### On the strain along [110] under uniaxial stress at which AlP (zinc blende) attains a set minimum direct gap

The search concerns AlP (zinc blende): which strain along [110] under uniaxial stress gives a minimum direct gap of 2.92 eV, within 0.01 eV? It is carried out with LDA in Elk 10.4.9. The geometries used here come from an earlier relaxation with PBEsol. Runs can be performed at the following settings only: -4.5, -3, -1.5 and 0 %.

The first run is made at 0 %. Result: 3.06 eV. The result from the first run, made at one end of the settings, is too high. The search is thus confined to one side, and -3 % follows. The value obtained is 2.92 eV. The target is reached within the tolerance, and the search is stopped.